We sought the biaxial strain in the (001) plane at which the maximum zone-centre phonon frequency without LO shift of NaMgAs (P4/nmm) reached 304.5 cm⁻¹ to within 1.0 cm⁻¹, using PBEsol calculations in VASP 6.6.1. The search was limited to the settings for which runs were possible, namely -2, -1, 0, +1 and +2 %.

The first run, at -1 %, gave 315.5 cm⁻¹. As the value was too high and the direction unclear, we made a second run at -2 %. The result was 320.9 cm⁻¹. A linear estimate from the last two runs put the target near +1.0 %, so we ran at +1 %, the closest setting available. It gave 304.9 cm⁻¹. That result lay close enough to the target of 304.5 cm⁻¹, so no further runs were made.

The runs described above are summarised below in chronological order.

```
strain (%),"max. phonon at Γ, no LO shift (cm⁻¹)"
-1,315.5
-2,320.9
1,304.9
```